### Selection by longitudinal speed of sound within a set of crystals that contain copper

Using MACE-MPA-0 in MACE 0.3.16, we calculated the longitudinal speed of sound for one candidate at a time in order to find which of 12 crystals that contain copper reaches 5.625 km/s within 0.060 km/s. Values of volume per atom for each candidate, taken from earlier calculations, are listed below.

<table>
<tr><th>candidate</th><th>structure</th><th>volume per atom (Å³)</th></tr>
<tr><td>ScCuSeO</td><td>Pmm2</td><td>16.2</td></tr>
<tr><td>GaCu2BS4</td><td>I-42m</td><td>16.6</td></tr>
<tr><td>TiAlCu2</td><td>P4mm</td><td>14.0</td></tr>
<tr><td>TaNbCu2O6</td><td>R-3</td><td>11.5</td></tr>
<tr><td>NiCu2Ag</td><td>R3m</td><td>13.4</td></tr>
<tr><td>Co2CuW</td><td>P3m1</td><td>12.7</td></tr>
<tr><td>CuAg7</td><td>Fm-3m</td><td>17.4</td></tr>
<tr><td>Ti2NbCo8Cu</td><td>Pmm2</td><td>12.4</td></tr>
<tr><td>TiAlCuRh</td><td>F-43m</td><td>14.1</td></tr>
<tr><td>CrCu2O4</td><td>Imma</td><td>10.4</td></tr>
<tr><td>CuRh</td><td>WC type</td><td>13.3</td></tr>
<tr><td>Zn7CuO8</td><td>Amm2</td><td>12.4</td></tr>
</table>

In previous work on crystals that contain copper, crystals with a larger volume per atom were found for the most part to have a lower longitudinal speed of sound. This observation informed the order in which candidates were examined.

1. TiAlCu2 was calculated first, with a longitudinal speed of sound of 5.704 km/s.
2. With the result above the target, the search moved to TiAlCuRh, whose volume per atom is larger at 14.1 Å³, and obtained 5.660 km/s.

This crystal thus satisfies the target of 5.625 km/s and concludes the search.